Among 10 crystals that contain barium, which one has a density of states near the Fermi level of 0.47 states/eV per atom, within 0.01 states/eV per atom? To answer this, we calculate the density of states near the Fermi level with PBE in VASP 6.6.1, one candidate after another. The volume per atom of each candidate is known from earlier calculations. The values are listed below.

| candidate | volume per atom (Å³) |
|---|---|
| BaCoSO (Cmcm) | 19.495 |
| BaGa5 (P6/mmm) | 23.192 |
| BaSrNbO4 (I4mm) | 15.732 |
| BaMnGe (P4/nmm) | 29.577 |
| BaCu (CsCl type) | 31.453 |
| Ba2InReO6 (Fm-3m) | 14.428 |
| BaYFeCuO5 (P4mm) | 13.207 |
| Ba2RuO4 (I4/mmm) | 15.698 |
| BaReO3 (P6_3/mmc) | 15.611 |
| BaNi2SiGe (I4mm) | 20.281 |

We draw on earlier results for crystals that contain barium. In these, a larger volume per atom usually comes with a higher density of states near the Fermi level. The search is guided accordingly. The first candidate is BaSrNbO4. Its density of states near the Fermi level comes out as 0.40 states/eV per atom. This is too low. The next candidate should have a larger volume per atom. We take BaCoSO, with a volume per atom of 19.495 Å³. It gives 0.47 states/eV per atom. With this result the target is met. The search ends here.